**Finding the pressure that gives BaSrZrHfO6 (Pmmm) a chosen mean nearest-neighbour distance**

Sought: the pressure at which BaSrZrHfO6 (Pmmm) has a mean nearest-neighbour distance of 2.196 Å, within 0.002 Å. Calculations with PBEsol in VASP. The available settings are limited to 0, 2.5, 5, 7.5 and 10 GPa.

Starting at 0 GPa, the result is 2.236 Å. The result is too high, and pressure usually brings the atoms closer together. The search therefore continues with 2.5 GPa, giving 2.226 Å. A straight line through the last two results points to about 10.0 GPa. The nearest setting, 10 GPa, gives 2.197 Å. That matches 2.196 Å within tolerance, and the search stops here, after three runs.